Here the aim is to find, among 11 crystals of space group P-43m, one with a maximum zone-centre phonon frequency without LO shift of 403 cm⁻¹, within 10 cm⁻¹. The calculations use MACE-MPA-0+D3(BJ) in MACE and cover one candidate at a time.

For each candidate, the known mean atomic mass is listed below.

| candidate | mean atomic mass (u) |
|---|---|
| NaCaIn3P4 | 59.05 |
| VCu3Se4 | 69.68 |
| Zn3CdO4 | 46.57 |
| VCu3Te4 | 94.00 |
| ZrHf3O8 | 62.89 |
| GaIn3Sb4 | 112.65 |
| Sn3As4 | 93.69 |
| Al4Sb3As | 68.52 |
| GaIn3P4 | 67.26 |
| VCu3S4 | 46.23 |
| NbAu3Se4 | 124.96 |

For crystals of space group P-43m, a higher mean atomic mass mostly goes with a lower maximum zone-centre phonon frequency without LO shift. The search uses this as a guide. First, GaIn3Sb4 is calculated. The result is 198 cm⁻¹. This lies below the target. A crystal with a lower mean atomic mass is tried next: VCu3Se4, at 69.68 u. The result is 317 cm⁻¹. This is too low. So the next candidate should have a lower mean atomic mass. It is Zn3CdO4, with a mean atomic mass of 46.57 u. It gives 502 cm⁻¹. A linear estimate from the last two results places the target near a mean atomic mass of 58.94 u. The closest remaining candidate is NaCaIn3P4 (59.05 u). It gives 359 cm⁻¹. The search ended without a match. From the results so far and the search rule, the wanted crystal should have a mean atomic mass between 46.57 u and 59.05 u. None of the untried candidates lies in that range. The closest result was that of NaCaIn3P4, with 359 cm⁻¹.